Among 12 crystals of space group I4/mmm that contain silicon, one with a linear thermal expansion coefficient at 300 K of 7.23 ×10⁻⁶/K, within 0.20 ×10⁻⁶/K, is sought. Candidates are calculated one at a time with PBEsol in VASP. The shear modulus of the candidates, taken from earlier calculations, is listed below.

```
candidate	shear modulus (GPa)
YPd2Si2	58.47
WSi2	199.63
TaSi2	148.38
LaIr2Si2	108.23
SrCo2Si2	68.51
YOs2Si2	89.43
LuNi2Si2	72.88
ZrPd2Si2	60.59
LaOs2Si2	83.73
LaRh2Si2	86.08
LuRu2Si2	78.62
LaCo2Si2	79.31
```

The choice is guided by earlier results for crystals of space group I4/mmm that contain silicon: where the shear modulus is higher, values of linear thermal expansion coefficient at 300 K are mostly lower. The search starts with ZrPd2Si2: 9.32 ×10⁻⁶/K. This is more than the target, which points toward a higher shear modulus. LaIr2Si2, with 108.23 GPa, gives 7.08 ×10⁻⁶/K. That meets the target of 7.23 ×10⁻⁶/K, and the search stops after two runs.